## Setting the volume per atom of BaS (rock salt) by varying the biaxial strain in the (001) plane

Sought: the biaxial strain in the (001) plane that brings the volume per atom of BaS (rock salt) to 31.305 Å³, within 0.100 Å³. Each run uses PBEsol in Quantum ESPRESSO. Only the settings -2, -1, 0, +1 and +2 % are available for calculation, and no values in between can be run.

A first run at +2 % yields 32.954 Å³.

It is known that stretching a crystal usually gives it more volume. Because the current value is too high, the next run used 0 % and obtained 31.873 Å³.

A straight line through the last two runs reaches the target at about -1.1 %. The nearest available setting, -1 %, gives 31.340 Å³.

This is within the tolerance. The search is complete after three runs.

The following table gathers these runs in the order in which they were made.

| strain (%) | volume per atom (Å³) |
|---|---|
| 2 | 32.954 |
| 0 | 31.873 |
| -1 | 31.340 |